My goal was a lattice parameter c of 7.6060 Å for TaNbAl4Ni2 (Cm), within 0.0090 Å, by adjusting the pressure. I did the calculations in SIESTA 5.4.2 at the RPBE level. Of all the settings, only 0, 2.5, 5, 7.5 and 10 GPa are open to me for runs.

At 0 GPa, the first result was 7.6711 Å. The last result was too high, and since pressure usually shortens the lattice parameters, 5 GPa was the sensible next setting. That run gave 7.5824 Å.

Following a straight line through the last two results, I expected the target near 3.7 GPa. So I tried 2.5 GPa, the nearest setting, and got 7.6250 Å. I ended without a setting that works. 2.5 GPa and 5 GPa are adjacent settings whose results bracket 7.6060 Å, yet both miss the tolerance. 2.5 GPa comes closest at 7.6250 Å, and interpolating linearly puts the target near 3.6 GPa.

Here is the full list of runs, in the order I ran them.

| pressure (GPa) | c (Å) |
|---|---|
| 0 | 7.6711 |
| 5 | 7.5824 |
| 2.5 | 7.6250 |